For Mg (hcp), the goal is a density of 1.84 g/cm³ within 0.01 g/cm³, and the biaxial strain in the (10-10) plane that gives it is sought through PBEsol calculations in GPAW. The available settings were limited to -1.5, 0, +1.5 and +3 %.

With the setting at 0 %, the first result is 1.80 g/cm³. The value so far is too low. Since stretching a crystal usually lowers its density, the next setting is -1.5 %, which gives 1.84 g/cm³. That run, at -1.5 %, reaches 1.84 g/cm³ and so meets the target. In total, two runs were needed.